# Worked exercise: setting the in-plane stress of W3MoO12 (P4mm) through the biaxial strain in the (001) plane

Task: find the biaxial strain in the (001) plane that gave W3MoO12 (P4mm) an in-plane stress of -2.728 GPa, to within 0.600 GPa. The calculations were done with PET-MAD-S 1.6 in UPET 0.3.1. Only -1.5, -0.75, +0.75 and +1.5 % were open to calculation, so the answer had to be chosen from among these values.

The first run, at +0.75 %, gave 2.784 GPa. Given a value that was too high, and given that more stretching needs more tensile stress, the search moved to -0.75 %. The calculation returned -2.813 GPa. The result was close enough to -2.728 GPa, within the tolerance, and the search stopped here. Had we wanted exactly -2.728 GPa, interpolation between the runs suggested a setting of about -0.727 %.